## Which biaxial strain in the (001) plane gives HfSi2GeO8 (I-4m2) the wanted effective hole mass

For HfSi2GeO8 (I-4m2), we vary the biaxial strain in the (001) plane and calculate the effective hole mass with LAK in VASP 6.6.1 until it meets 1.98 mₑ, within 0.02 mₑ. Before these calculations, we relax all crystal structures with PBEsol. We can run calculations only at -3, -2, -1 and 0 %.

We start at 0 % and obtain 2.14 mₑ. Because the first run already sits at an extreme setting and its value is too high, the search can only move in one direction. The next run takes −1 % and yields 1.97 mₑ. That is within the tolerance, which ends the search after two runs.